### Finding the biaxial strain in its plane that sets the film height of In2SeS (single layer)

For In2SeS (single layer), the biaxial strain in its plane is varied until the film height lies within 0.01 Å of 5.37 Å. The film height at each setting is calculated with PBEsol in VASP 6.6.1. Runs are available only at -1.5, 0, +1.5 and +3 %.

The first run, at 0 %, gives 5.44 Å. Too high, but one run gives no direction. A second run at +3 % yields 5.30 Å. The last two results, joined by a straight line, point to about +1.5 %. We run the nearest available setting, +1.5 %, and obtain 5.37 Å. The result matches the target of 5.37 Å within the tolerance, so the search stops after three runs.

The following table gives every run in the sequence in which it was carried out.

| strain (%) | height (Å) |
|---|---|
| 0 | 5.44 |
| 3 | 5.30 |
| 1.5 | 5.37 |